Using LDA in CP2K 2026.2, we calculated the minimum direct gap for one candidate at a time in order to find which of 12 crystals that contain germanium reaches 0.463 eV within 0.100 eV.

The table below gives the volume per atom of every candidate as known from previous calculations.

| candidate | structure | volume per atom (Å³) |
|---|---|---|
| GePbAsP | R3m | 27.675 |
| Mg2GeSnO4 | Cm | 12.092 |
| GeSnO4 | Cmmm | 10.373 |
| Cd2Ge2AsP3 | C2 | 22.212 |
| Ge2SiN4 | I-42d | 10.377 |
| ZrTi2GeO8 | P2 | 11.550 |
| GeSnO4 | Pmn2_1 | 10.372 |
| Si2Ge | Cm | 20.238 |
| CdGeP2 | I-42d | 21.579 |
| Rb2Ge2Br3Cl3 | P-4m2 | 28.758 |
| GeO2 | rutile | 9.077 |
| Si4GeC7 | P-6 | 12.992 |

Earlier data for crystals that contain germanium suggest that the volume per atom and the minimum direct gap vary in opposite directions: where the volume per atom is larger, the minimum direct gap is mostly smaller. The choice of candidates followed this pattern.

The search started with Si4GeC7, yielding 0.242 eV.

The result lies below the target. The next candidate, ZrTi2GeO8, has a smaller volume per atom (11.550 Å³) and gave 2.671 eV.

A linear estimate based on the two latest results puts the target near a volume per atom of 12.861 Å³. The nearest remaining candidate is Mg2GeSnO4, with 12.092 Å³, which yielded 1.775 eV.

On the basis of the results obtained so far and the rule that guided the search, the sought crystal should have a volume per atom between 12.092 Å³ and 12.992 Å³. None of the untried candidates falls within this range. The closest value found was that of Si4GeC7, at 0.242 eV.